## Finding the strain along [001] under uniaxial stress that gives NbMo5N6 (C2/m) its target volume per atom

This memo tracks a search: for NbMo5N6 (C2/m), what strain along [001] under uniaxial stress brings the volume per atom to 10.11 Å³ within 0.02 Å³? Each run uses r2SCAN in VASP 6.6.1. For this study, runs are limited to -3, -1.5, 0, +1.5 and +3 %, with nothing in between.

We start at 0 % and get 10.14 Å³. So far the result is too high. We know that stretching a crystal usually gives it more volume, so that points to -1.5 % as the next setting. It gives 10.06 Å³. Between -1.5 % and 0 % the result crosses 10.11 Å³, but there is no setting in between, and neither end is close enough. We report 0 %, which gives 10.14 Å³. A linear estimate places the target near -0.6 %.